We search 14 crystals that contain nitrogen for one with a cohesive energy of 2.147 eV/atom, within 0.070 eV/atom. Each candidate is calculated in turn with Hartree-Fock in VASP. Before these calculations, all structures had been relaxed with r2SCAN.

Below, each candidate is shown with its mean atomic mass, which is known beforehand.

| candidate | structure | mean atomic mass (u) |
|---|---|---|
| Mg2SiGeN4 | I-4 | 25.67 |
| InAlN2 | P-4m2 | 42.45 |
| SiC3N4 | Pm | 15.02 |
| AlN | R3m | 20.49 |
| LiCSN | R3m | 16.25 |
| CuCSN | R3m | 30.41 |
| SiN | Pnnm | 21.05 |
| Mg2PN3 | Cmc2_1 | 20.27 |
| CuPN2 | I-42d | 30.63 |
| Mg2AsN3 | Cmc2_1 | 27.59 |
| Si3CN4 | Pm | 19.04 |
| GaN | wurtzite | 41.87 |
| Cd2SiGeN4 | I-4 | 47.70 |
| AlN | wurtzite | 20.49 |

Earlier results for crystals that contain nitrogen show that those with a higher mean atomic mass mostly have a lower cohesive energy. This guides the choice of candidates.

The search begins with InAlN2. Its calculated cohesive energy is 2.627 eV/atom. This is too high, so we go to a crystal with a higher mean atomic mass: Cd2SiGeN4, whose mean atomic mass is 47.70 u. It gives 2.110 eV/atom. The search ends here, since this crystal is the one sought.